The question here is which of 15 crystals of space group P-4m2 that contain oxygen has a shear modulus of 56.2 GPa, to within 3.0 GPa. I calculated the shear modulus of the candidates one after another with MACE-MPA-0, using MACE 0.3.16. The mean nearest-neighbour distance of every candidate is known from earlier calculations and is given in the following table.

```
candidate      mean nearest-neighbour distance (Å)
Cs2K3NaTeO2                                  2.720
MgZnO2                                       1.991
Nb2AsPO10                                    1.670
Cu2SO                                        2.056
ZrHfSi4Sn2O16                                1.725
Cs2K3AgTeO2                                  2.684
Zn3CdTe2O2                                   2.328
TlCuO2                                       2.098
ZrHfGe2O8                                    1.951
Mg3CdO4                                      2.022
ZrHfSn2O8                                    2.078
Cs2K3CuTeO2                                  2.621
La5Y3H8O8                                    2.348
Hf4Si2GeSnO16                                1.810
Zn3CdO4                                      2.037
```

Among crystals of space group P-4m2 that contain oxygen, a larger mean nearest-neighbour distance has in earlier calculations mostly gone together with a lower shear modulus, and I relied on this to choose the next candidate.

I began with Zn3CdTe2O2 and found a shear modulus of 14.1 GPa.

The result lies below the target, which calls for a smaller mean nearest-neighbour distance. I took Hf4Si2GeSnO16, at 1.810 Å, and its calculation gave 73.4 GPa.

A linear estimate from the last two results places the target near a mean nearest-neighbour distance of 1.960 Å. The nearest remaining candidate is ZrHfGe2O8, with 1.951 Å, which gave 58.0 GPa.

This agrees with 56.2 GPa within the tolerance, so no further candidates needed to be examined.